The goal is a volume per atom of 8.4 Å³ for KBe2BO3F2 (R32), within 0.1 Å³. We vary the pressure and calculate with PBEsol in VASP. Calculations are available only at 0, 5, 10, 15 and 20 GPa.

A first run at 0 GPa yields 11.8 Å³. Because pressure lowers the volume per atom, a result that is too high points to 5 GPa. That setting gives 9.9 Å³. Drawing a straight line through the last two results points to about 8.9 GPa. At the nearest setting, 10 GPa, the result is 8.9 Å³. The value moved the right way but not far enough. Going on to 20 GPa gives 8.1 Å³. A linear estimate from the last two runs gives about 16.2 GPa. We run at 15 GPa, the closest setting, and obtain 8.4 Å³. This is within the tolerance of the target, so the search stops.